Using PBEsol in VASP, we look for the biaxial strain in the (11-20) plane that brings the mean nearest-neighbour distance of Hg (P6/mmm) to 3.0226 Å, with a tolerance of 0.0010 Å. The available settings are limited to -1.5, -1, -0.5 and 0 %.

Our first try is at 0 %, which gives 3.0423 Å.

Our current value is too high, and stretching a crystal usually moves its atoms apart. The search therefore moves to -1 %, which gives 3.0227 Å. This lies within the tolerance around the target of 3.0226 Å, and the search stops after two runs.